## Share of As replaced by P required for a target mean nearest-neighbour distance in AlInAs2 (P-4m2)

Calculations with PBE in the unnamed plane-wave code were used to find the share of As replaced by P at which the mean nearest-neighbour distance of AlInAs2 (P-4m2) came to 2.477 Å, to within 0.004 Å. Runs were available for 0, 25, 50, 75 and 100 %, and only for these.

At 100 %, the starting point, the result was 2.443 Å. The first run used a setting at one end of the range and gave a value that was too low. The search therefore moved to the only side left and tried 75 %, which gave 2.455 Å.

A linear estimate from the last two runs put the target at about 29 %. The run was made at 25 %, the closest setting available, and gave 2.487 Å. The straight line through the last two points crossed the target at about 41 %. At 50 %, the nearest setting, the result was 2.476 Å. The result lay within the tolerance of the target, so no further runs were made.